Which of 11 crystals that contain oxygen has a maximum atomic spin moment of 3.951 μB, within 0.100 μB? To answer this, we run PBE calculations in CP2K, one candidate at a time. We first relax all structures with PBEsol and then carry out the calculations on them. Earlier calculations give the density of states near the Fermi level of each candidate, as listed below.

```
candidate                  DOS within 0.2 eV of the Fermi level (states/eV per atom)
MnSbO3 (P6_3/mmc)                                                               0.11
HfVO4 (P4/mmm)                                                                  0.29
La2CrNiO6 (R-3)                                                                 1.11
Sr2HfRuO6 (C2/m)                                                                0.26
VCdO3 (P4mm)                                                                    0.42
Sc2CoSnO6 (P-6m2)                                                               0.21
Sr2ZrCrO6 (P4/mmm)                                                              0.38
BaYCrCuO5 (P4mm)                                                                0.28
MnAgO2 (R-3m)                                                                   0.50
LaMnO3 (cubic perovskite)                                                       0.21
LaFe2BiO6 (P4/mmm)                                                              0.50
```

The choice follows a trend from earlier results. In crystals that contain oxygen, the maximum atomic spin moment is mostly smaller when the density of states near the Fermi level is higher.

The search opens with HfVO4, which gives 1.241 μB. To raise the result, we look for a crystal with a lower density of states near the Fermi level. MnSbO3, at 0.11 states/eV per atom, gives 3.918 μB. This matches 3.951 μB within the tolerance, so the search ends here after two runs.